Finding the share of Zn replaced by Cd that gives ZnS (wurtzite) a wanted density

At which share of Zn replaced by Cd does the density of ZnS (wurtzite) reach 4.41 g/cm³, within 0.03 g/cm³? This is answered with PET-OMat-S+D3(BJ) calculations in UPET 0.3.1. Possible runs are restricted to the settings 0, 33.3, 66.7, 83.3 and 100 %.

Starting at 66.7 %, the value comes out as 4.63 g/cm³. The value is above the target. With a single point the direction is not yet known, so we try 33.3 % next and get 4.43 g/cm³. This is within the tolerance, so the search stops here.